This section shows how to search a set of 10 crystals of space group P2/m for a density of 8.617 g/cm³, within 0.200 g/cm³. The density of each candidate is calculated in turn with revPBE in SIESTA.

The table below gives the mean atomic mass of each candidate, which is known in advance.

```json
[
  {"candidate": "Ni3Cu5", "mean atomic mass (u)": 61.7},
  {"candidate": "TaWMo2", "mean atomic mass (u)": 139.2},
  {"candidate": "YSc7N8", "mean atomic mass (u)": 32.2},
  {"candidate": "Ni4HCl", "mean atomic mass (u)": 45.2},
  {"candidate": "TiNbMo2", "mean atomic mass (u)": 83.2},
  {"candidate": "ScVMo2", "mean atomic mass (u)": 71.9},
  {"candidate": "Ti3NbO8", "mean atomic mass (u)": 30.4},
  {"candidate": "NbVMo2", "mean atomic mass (u)": 83.9},
  {"candidate": "Si3GeO8", "mean atomic mass (u)": 23.7},
  {"candidate": "Si3SnO8", "mean atomic mass (u)": 27.6}
]
```

To choose among the candidates, we can draw on earlier results for crystals of space group P2/m. In these, crystals with a higher mean atomic mass mostly have a higher density.

To begin with, we calculate ScVMo2 and find a density of 7.211 g/cm³. Because this is too low, the next run is for NbVMo2, a crystal with a higher mean atomic mass (83.9 u). It yields 8.718 g/cm³. Since the value lies within the tolerance, this is the crystal we set out to find. In total the search required two runs.